## Finding a target maximum zone-centre phonon frequency without LO shift in crystals of space group P-6m2 that contain carbon

The task is to find, among 9 crystals of space group P-6m2 that contain carbon, a crystal with a maximum zone-centre phonon frequency without LO shift of 467 cm⁻¹, give or take 10 cm⁻¹. We compute the candidates one by one with SevenNet-l3i5 in SevenNet 0.13.0.

For each candidate, the mean nearest-neighbour distance is known from earlier calculations:

\begin{tabular}{lr}
\hline
candidate & mean nearest-neighbour distance (Å) \\
\hline
Ba2Sc2As2C & 2.731 \\
MgZrInC & 2.510 \\
Sr2Sc2As2C & 2.668 \\
Ta2Mo3C5 & 2.213 \\
Na4SrCS & 2.691 \\
TaV2C3 & 2.039 \\
MgScInC & 2.507 \\
NaZnCO3F & 1.658 \\
CrMo3C2N2 & 2.146 \\
\hline
\end{tabular}

Earlier results for crystals of space group P-6m2 that contain carbon show that a larger mean nearest-neighbour distance mostly goes with a lower maximum zone-centre phonon frequency without LO shift. This guides the choice.

We start with CrMo3C2N2, which gives 753 cm⁻¹. Since the result is too high, the next candidate has a larger mean nearest-neighbour distance: MgScInC, at 2.507 Å, giving 489 cm⁻¹. Fitting a straight line to the last two results points to about 2.537 Å in mean nearest-neighbour distance. Among those left, MgZrInC is nearest with 2.510 Å. Its result is 496 cm⁻¹. For MgZrInC, the value moved away from the target. The mean nearest-neighbour distance does not explain everything, so we keep searching. Since the result is too high, the next candidate has a larger mean nearest-neighbour distance: Sr2Sc2As2C, at 2.668 Å, giving 461 cm⁻¹. This is the crystal we wanted. We stop here.